ZnSe (zinc blende): finding the share of Se replaced by S that gives a target lattice parameter a

To find the share of Se replaced by S at which ZnSe (zinc blende) has a lattice parameter a of 5.670 Å, within 0.010 Å, a series of Stillinger-Weber calculations was run in LAMMPS. Only the settings 0, 25, 50, 75 and 100 % were available for the runs.

We start at 50 %, where the calculation yields 5.559 Å. The value is below the target. Since one run alone does not indicate the direction, a second calculation follows at 25 %, yielding 5.612 Å. The last step brought the value closer but not far enough, so 0 % is tried next, with a result of 5.669 Å. That value is close enough to the target of 5.670 Å, and no further runs are needed.